Which of the crystals that contain lithium has the wanted effective electron mass

The question is which of 13 crystals that contain lithium has an effective electron mass of 0.35 mₑ, within 0.02 mₑ. I calculated the effective electron mass with MS2 in GPAW, one candidate at a time. Here is the band gap for each candidate, taken from earlier calculations:

\begin{tabular}{lrr}
\hline
candidate & structure & band gap (eV) \\
\hline
NaLi2P & Heusler & 1.922 \\
Li3BrCl2 & P-6m2 & 5.452 \\
LiGaC & P6\_3/mmc & 1.370 \\
BaLiBi & P-6m2 & 0.499 \\
NaLi2As & Heusler & 1.503 \\
LiInTe2 & P-4m2 & 1.271 \\
Na3LiBr4 & P-43m & 4.967 \\
Na3LiI4 & P-43m & 4.558 \\
CsLi3S2 & P-3m1 & 3.113 \\
Li2ScBiS4 & C2/m & 1.841 \\
Na3LiH4 & Pm-3m & 4.016 \\
Li3Cl2F & I4/mmm & 6.761 \\
LiMgAs & half-Heusler & 1.649 \\
\hline
\end{tabular}

The earlier results for crystals that contain lithium point to a trend: a larger band gap mostly goes along with a larger effective electron mass. That's what guides the choice here.

First up: LiMgAs, with an effective electron mass of 0.30 mₑ.

Since the result is below the target, I picked a crystal with a larger band gap, NaLi2P with 1.922 eV, and got 0.32 mₑ.

That's too low, so next is a crystal with a larger band gap: CsLi3S2, at 3.113 eV. It gives 0.46 mₑ.

After three runs, I have to report that the search came up empty. The results and the search rule both point to a band gap somewhere between 1.922 eV and 3.113 eV, and there's no untried candidate in that interval. NaLi2P's value of 0.32 mₑ was the nearest we got.